Search among crystals of the Cu3Au type for a target Fermi velocity

The aim was to find which of 12 crystals of the Cu3Au type had a Fermi velocity of 8.21 ×10⁵ m/s, within 0.20 ×10⁵ m/s. The Fermi velocity was calculated for one candidate at a time with LDA (VWN) in FLEUR MaX-R8.1. The crystal structures had been relaxed with PBEsol before these calculations.

The mean atomic mass was available for all candidates before the search and is shown in the following table.

| candidate | mean atomic mass (u) |
|---|---|
| PtRu3 | 124.6 |
| FeCo3 | 58.2 |
| Zr3Hf | 113.0 |
| VZn3 | 61.8 |
| FePd3 | 93.8 |
| Fe3Sn | 71.6 |
| BaBi3 | 191.1 |
| Zr3Al | 75.2 |
| Fe3Si | 48.9 |
| NbIr3 | 167.4 |
| Mn3Pt | 90.0 |
| LaSn3 | 123.8 |

Among crystals of the Cu3Au type, a higher mean atomic mass mostly went with a higher Fermi velocity in earlier results, and the search made use of this.

The first candidate was Zr3Al, with a Fermi velocity of 3.44 ×10⁵ m/s.

Since the value was too low, BaBi3 was calculated next, as its mean atomic mass of 191.1 u was higher. The result was 8.16 ×10⁵ m/s.

This crystal satisfied the target within the tolerance, and no further candidates were checked.